# Screening crystals of space group R-3m that contain oxygen for a given elastic constant C33

We search 12 crystals of space group R-3m that contain oxygen for an elastic constant C33 of 316.92 GPa, within 9.00 GPa, calculating one candidate at a time with r2SCAN in VASP. Known from earlier work, the volume per atom of each candidate is shown below.

```
candidate  volume per atom (Å³)
CaHgO2                    17.46
NiO                        9.02
GaCuO2                    10.97
TlAgO2                    16.32
CdHgO2                    16.65
ScAgO2                    13.87
MgHgO2                    13.36
InAgO2                    14.81
YAgO2                     16.48
AgBiO2                    18.40
InCuO2                    13.76
LaAgO2                    19.38
```

Earlier results for crystals of space group R-3m that contain oxygen show that those with a larger volume per atom mostly have a lower elastic constant C33. This guides the choice among the candidates.

Starting with YAgO2, we obtain an elastic constant C33 of 265.79 GPa. This is too low, so a crystal with a smaller volume per atom is next: InAgO2, with 14.81 Å³. It gives 322.60 GPa. With a value this close to the target of 316.92 GPa, this crystal is the answer, found after two runs.